The target is a transverse speed of sound of 7.404 km/s for BP (zinc blende), to within 0.002 km/s. The setting varied is biaxial strain in the (001) plane, and each run uses PBEsol in Quantum ESPRESSO. Runs exist for -3, -1.5, 0, +1.5 and +3 % only.

The first run, at 0 %, gives 7.372 km/s. Since one run cannot show the direction, a second is made at -1.5 % after this low value. It returns 7.397 km/s. A further step in the same direction, to -3 %, returns 7.403 km/s. Here the result is close enough to 7.404 km/s to fall within the tolerance, which ends the search.